# Target density: candidates among crystals of three elements

Using SIESTA with vdW-DF-cx, we calculate the density of 11 crystals of three elements one by one until one comes to 8.809 g/cm³, within 0.200 g/cm³. The mean atomic masses of the candidates, known in advance, are:

```
candidate  structure  mean atomic mass (u)
LiMo6Se8         R-3                    81
Pb2SeS          R-3m                   131
In4SiPb          R3m                   116
AlGa2N3        I-4m2                    35
Sc2Ge2Te5       P3m1                    97
AlCuO2         I-42d                    31
ZrSiC2        P6_3mc                    36
PbTiO3          P4mm                    61
Sr3CrN3       P6_3/m                    51
Pb4Bi2O       I4/mmm                   180
ScInN2          R-3m                    47
```

In earlier results for crystals of three elements, the mean atomic mass and the density mostly rose together, with a higher mean atomic mass matching a higher density. This informs which candidate comes next.

We begin with In4SiPb, which gives 7.014 g/cm³. Too low. The next choice is Pb4Bi2O, whose mean atomic mass of 180 u is higher, and its result is 10.194 g/cm³. The result exceeds the target. We move to a lower mean atomic mass and take Pb2SeS (131 u), which yields 7.810 g/cm³. The search ends without a match. From the results so far and the rule that guided the search, the wanted crystal should have a mean atomic mass between 131 u and 180 u, but none of the untried candidates lies in that range. The closest result was that of Pb2SeS, at 7.810 g/cm³.